The task is to find, among 12 crystals that contain silicon, one whose minimum direct gap is 1.90 eV, within 0.20 eV. I calculate candidates one by one with PBE in CP2K. For the structures, I rely on relaxations done with PBEsol before the present calculations.

Here is the known mean atomic mass of every candidate.

<table>
<tr><th>candidate</th><th>mean atomic mass (u)</th></tr>
<tr><td>SiGe9 (R3m)</td><td>68.18</td></tr>
<tr><td>ZrSi4GeN8 (Pm)</td><td>27.73</td></tr>
<tr><td>TaSi2BiO8 (I-4m2)</td><td>47.84</td></tr>
<tr><td>Si3N4 (P31c)</td><td>20.04</td></tr>
<tr><td>HfSi3C4 (P3m1)</td><td>38.85</td></tr>
<tr><td>Hf2SiGeO8 (I-4m2)</td><td>48.81</td></tr>
<tr><td>Zn2SiO4 (I-42d)</td><td>31.83</td></tr>
<tr><td>SiGeO4 (Pc)</td><td>27.45</td></tr>
<tr><td>Mg2Si (antifluorite)</td><td>25.56</td></tr>
<tr><td>YScSi2O7 (C2)</td><td>27.46</td></tr>
<tr><td>Si2CO6 (C222)</td><td>18.24</td></tr>
<tr><td>ZnCdSi2O6 (R3)</td><td>33.00</td></tr>
</table>

For crystals that contain silicon, earlier results show the minimum direct gap mostly falling as the mean atomic mass rises. I use this to pick the next candidate. My first calculation is for ZrSi4GeN8 and gives 2.68 eV. That is too high, so I take a crystal with a higher mean atomic mass next: ZnCdSi2O6, whose mean atomic mass is 33.00 u. It gives 3.23 eV. ZnCdSi2O6 breaks the rule of thumb and lands further from the target. The mean atomic mass is only part of it. Since the result lies above the target, I pick TaSi2BiO8, whose mean atomic mass is higher at 47.84 u. It gives 1.70 eV. That is within the tolerance, so this is the crystal the search was for.